## Search among crystals of space group P3m1 that contain sulfur for a chosen band gap

This section describes a search among 11 crystals of space group P3m1 that contain sulfur for a band gap of 1.467 eV, within a tolerance of 0.050 eV. Each candidate was calculated in turn with PBEsol as implemented in FLEUR MaX-R8.1. Before these calculations, the structures were relaxed with a different method, PBE.

The table below lists the mean atomic mass of each candidate, which is already known.

```
candidate   mean atomic mass (u)
ZnHg2SeS2                  101.6
CuInS2                      60.6
Zn2CdHgS4                   71.5
Mg2Cd2TeS3                  62.2
Zn2CdS3                     56.6
Zn4SeS3                     54.6
Mg3HgSeS3                   56.1
Cd3HgSeS3                   89.1
CdPbS2                      95.9
MgZnCdS3                    49.7
Hg2SeS                     128.1
```

The choice is guided by earlier results for crystals of space group P3m1 that contain sulfur: those with a higher mean atomic mass mostly have a smaller band gap. Starting with Zn2CdS3, we obtain a band gap of 1.270 eV. This is below the target, so we turned to Zn4SeS3, whose mean atomic mass of 54.6 u is lower. Its result is 1.360 eV. The result falls short of the target, which points to a crystal with a lower mean atomic mass. For MgZnCdS3, with 49.7 u, the value is 1.486 eV. This crystal satisfies the target of 1.467 eV, which ends the search.